# Searching crystals of space group P-4m2 for a given elastic constant C44

Calculations with HSE06, run in the unnamed code, are made one candidate at a time to find which of 8 crystals of space group P-4m2 reaches an elastic constant C44 of 19.80 GPa, within 1.00 GPa.

Below, the volume per atom of each candidate is given as found in earlier calculations.

```
candidate   volume per atom (Å³)
Cd2SeO                      21.4
Zn2SeO                      16.6
MgCdSe2                     27.6
Al3CuP2S2                   19.6
Al3CuP2Te2                  23.8
MgCdS2                      24.0
Al3CuP2Se2                  21.2
MgCdTe2                     34.5
```

For crystals of space group P-4m2, earlier results suggest that the volume per atom and the elastic constant C44 tend to move in opposite directions. Candidates with a larger volume per atom are therefore expected to have a lower elastic constant C44.

The search begins with Zn2SeO. Its elastic constant C44 is 39.24 GPa.

To bring the value down, the search moves to a larger volume per atom. With 24.0 Å³, MgCdS2 is chosen, and it gives 29.17 GPa.

Since the value is too high, we turn to MgCdSe2, with a larger volume per atom of 27.6 Å³. The result is 24.25 GPa.

The result lies above the target. The next candidate therefore has a larger volume per atom: MgCdTe2, at 34.5 Å³, which gives 19.35 GPa.

This crystal meets the target within the tolerance, which ends the search after four runs.